Which of 11 crystals of space group Fddd that contain oxygen reaches a volume per atom of 11.2 Å³, to within 0.1 Å³? Candidates are calculated in turn with PBE+U in VASP.

Each candidate comes with a known mean atomic mass, listed here.

| candidate | mean atomic mass (u) |
|---|---|
| Mn2HgO4 | 53.5 |
| Mn2Ag4O5 | 56.5 |
| Na3Mn2BiO6 | 40.3 |
| NaCrAgO3 | 38.5 |
| Mn2ZnO4 | 34.2 |
| Mn2CO4 | 26.6 |
| GdOF | 64.1 |
| CdNi2S2O10 | 30.3 |
| Li3Ni2AuO4 | 39.9 |
| Mn2CdO4 | 40.9 |
| Mn2CdP2O10 | 29.6 |

Earlier results show a trend among crystals of space group Fddd that contain oxygen: the mean atomic mass and the volume per atom mostly rise together, so a higher mean atomic mass points to a larger volume per atom. The candidates are chosen accordingly.

NaCrAgO3 comes first and gives 11.6 Å³. This is too high, so a crystal with a lower mean atomic mass is next: Mn2ZnO4, with 34.2 u. It gives 11.3 Å³. With this result the crystal sought is found, and no further candidates are examined.